**Tuning the volume per atom of TaC (rock salt) through the share of Ta replaced by Nb**

Using VASP at the LAK level, I search for the share of Ta replaced by Nb that brings the volume per atom of TaC (rock salt) to 11.37 Å³, with a tolerance of 0.01 Å³. I could only run calculations at 0, 25, 50, 75 and 100 %, so the answer is restricted to these settings.

At 50 %, the first calculation yields 11.41 Å³. This is too high, and a single run does not show which direction to take, so I run a second calculation at 75 %. It gives 11.44 Å³. A linear estimate from the last two points gives about 17 %. I therefore run at 25 %, the nearest available setting, and get 11.37 Å³. The result agrees with 11.37 Å³ within the tolerance, which concluded the search. In total I made three runs.